We look for the biaxial strain in the (0001) plane at which the volume per atom of AlGa2In3As3P3 (P31m) equals 25.213 Å³, allowing a tolerance of 0.040 Å³. The answer comes from calculations with PBE in the unnamed plane-wave code. The runs were limited to -1, -0.5, 0, +0.5 and +1 %, and any answer has to be chosen from among these settings.

We begin at 0 %, where the calculation gives 25.026 Å³. Because stretching a crystal usually gives it more volume, a result that is too low tells us which side to search on. The next run uses +1 % and gives 25.415 Å³. A linear estimate from the last two results puts the target near +0.48 %. We run the closest available setting, +0.5 %, and obtain 25.220 Å³. The value of 25.220 Å³ at +0.5 % meets the target of 25.213 Å³, so the search is complete after three runs.